The aim is to find the pressure at which ScInN2 (R-3m) has a basal-plane lattice thermal conductivity at 300 K of 13.86 W/(m K), within 0.30 W/(m K). The runs use PBEsol in Quantum ESPRESSO 7.5. Calculations are available only at 0, 2, 4 and 8 GPa.

A first calculation at 8 GPa yields 18.02 W/(m K). A result that is too high at an extreme setting leaves settings on one side only. The search therefore continued with 4 GPa. This run gave 15.14 W/(m K). A straight line through the last two runs reaches the target at about 2.2 GPa. The nearest available setting is 2 GPa. It gives 13.75 W/(m K). The result lies within the tolerance. No further runs were needed.